Goal: find the biaxial strain in the (001) plane at which Si3Sn (P-4m2) has a Poisson's ratio of 0.2580 (±0.0010). All runs used PBEsol in Quantum ESPRESSO 7.5. Runs are only available at -0.75, 0, +0.75 and +1.5 %.

I started at 0 % and got 0.2488. Too low. With one point the direction is unclear, so a second run at +1.5 % gives 0.2308. The last two runs, joined by a straight line, put the target near −0.77 %. The closest available, −0.75 %, gives 0.2574. That is within the tolerance, so the search stops here.